We sought to identify which of 16 crystals of space group P2/m has a formation energy of −0.982 eV/atom, to within 0.100 eV/atom, by calculating the formation energy of one candidate at a time with PBEsol in VASP 6.6.1. The mean atomic mass of every candidate is known in advance and is given in the following table.

```json
[
  {"candidate": "YScAl2N4", "mean atomic mass (u)": 30.48},
  {"candidate": "ZrHf2TiO8", "mean atomic mass (u)": 52.01},
  {"candidate": "NbW7", "mean atomic mass (u)": 172.47},
  {"candidate": "Co2CuPdO4", "mean atomic mass (u)": 43.98},
  {"candidate": "Sn4Pb2Te3Se3", "mean atomic mass (u)": 125.75},
  {"candidate": "Co2NiCuO4", "mean atomic mass (u)": 38.01},
  {"candidate": "SiGe2SnO8", "mean atomic mass (u)": 35.00},
  {"candidate": "In2Ag9Sn", "mean atomic mass (u)": 109.93},
  {"candidate": "Nb7MoN8", "mean atomic mass (u)": 53.65},
  {"candidate": "HfVMo2", "mean atomic mass (u)": 105.33},
  {"candidate": "Co3Ni", "mean atomic mass (u)": 58.87},
  {"candidate": "HfTi2N3", "mean atomic mass (u)": 52.71},
  {"candidate": "SrTaZn4Sb4", "mean atomic mass (u)": 101.71},
  {"candidate": "V3MoO8", "mean atomic mass (u)": 31.40},
  {"candidate": "InAu3Bi", "mean atomic mass (u)": 182.94},
  {"candidate": "Sc4S3O3", "mean atomic mass (u)": 32.40}
]
```

The selection relied on a trend seen in earlier results for crystals of space group P2/m, in which a higher mean atomic mass usually accompanies a higher formation energy.

We began with SrTaZn4Sb4, for which the formation energy was calculated to be −0.091 eV/atom. The result lies above the target. The next candidate, Co3Ni, has a lower mean atomic mass (58.87 u) and gave −0.008 eV/atom. The calculation for Co3Ni moved the result in the wrong direction, showing that other factors besides the mean atomic mass play a part. The search went on. With the result above the target, the search moved to YScAl2N4, whose mean atomic mass is lower at 30.48 u, and obtained −1.515 eV/atom. Joining the last two results by a straight line gives a mean atomic mass of approximately 40.52 u for the target. The candidate nearest to this, Co2NiCuO4 (38.01 u), returned −0.936 eV/atom. As the value lies within the tolerance, this is the crystal sought, found after four runs.